This entry records the search for the pressure at which the lattice parameter c of HgRuP2 (R3m) reaches 19.4868 Å, within 0.0200 Å. Each run is an LAK calculation performed in VASP 6.6.1. Calculations are available only at the following settings: 0, 1.5, 3 and 6 GPa.

The initial setting is 3 GPa, and the corresponding result is 19.6468 Å. So far the result is too high. It is known that pressure usually shortens the lattice parameters. The search therefore moves to 6 GPa, which yields 19.4770 Å. The deviation from the target is within the tolerance, and the search stops here.